### Finding a crystal with a given Young's modulus among crystals that contain tin

We are looking for a Young's modulus of 294 GPa, within 9 GPa, among 15 crystals that contain tin. The Young's modulus is calculated for one crystal at a time, with PET-OMat-S in UPET 0.3.1.

For each candidate, the volume per atom is known from earlier calculations and is shown in the table.

```
candidate    structure  volume per atom (Å³)
CoCu5Sn6         P-3m1                  18.9
NbMnSn2           P2_1                  19.6
SnO2               R32                  26.6
Zn2SnS3          P-3m1                  19.2
Si3Ge2SnN8          C2                  11.3
SiGe7Sn2          Imm2                  25.9
CdCuAgSnSe4        I-4                  27.0
Ni4Cu5Sn3         P3m1                  13.7
Si7Ge3Sn4         Imm2                  25.2
Sn6Te3Se2S        C2/m                  29.7
CoNiSn8           C222                  23.1
SnSiO4            Cmmm                  10.2
Si7Sn            P-43m                  22.0
Si4GeSnC4         Imm2                  13.3
V12Si2GeSn        Fm-3                  13.7
```

For crystals that contain tin, earlier results show the volume per atom and the Young's modulus mostly moving in opposite directions, so a larger volume per atom suggests a lower Young's modulus. That guides our choice.

We start with SiGe7Sn2, which gives 86 GPa. Being below the target, the result points to a smaller volume per atom. For SnSiO4 (volume per atom 10.2 Å³), the calculation gave 299 GPa. This crystal meets the target, and we have found it after two runs.